Finding the biaxial strain in the (111) plane at which LiAl (Fd-3m) has a given in-plane stress

Exercise: at which biaxial strain in the (111) plane does the in-plane stress of LiAl (Fd-3m) reach -2.86 GPa, within 0.30 GPa? We answer this with calculations using PBE in SIESTA. The runs can be done at -2, -1, +1 and +2 %. No other settings are possible.

At +2 %, the first calculation gives 2.51 GPa. The value so far is too high. We know that more stretching needs more tensile stress. So the next setting is +1 %, on the side this points to. It gives 1.31 GPa. Draw a straight line through the last two results. It meets the target near -2.5 %. We run at -2 %, the closest setting. The result is -3.00 GPa. The target of -2.86 GPa is reached within the tolerance. The search ends after three runs.